Question: which share of Se replaced by S brings the mean nearest-neighbour distance of SbSeI (Pnma) to 2.83 Å, within 0.01 Å? Method: PBE+D3 in SIESTA 5.4.2. Runs are available only at 0, 25, 50, 75 and 100 %.

First run: 2.80 Å at 50 %. This is too low. One run does not show which way to go, so a second run is made at 100 %. It gives 2.75 Å. The next setting comes from a straight line through the last two runs, which gives about 20 %. The nearest available choice is 25 %. The run there gives 2.83 Å. This lies close enough to the target of 2.83 Å. The search stops after three runs.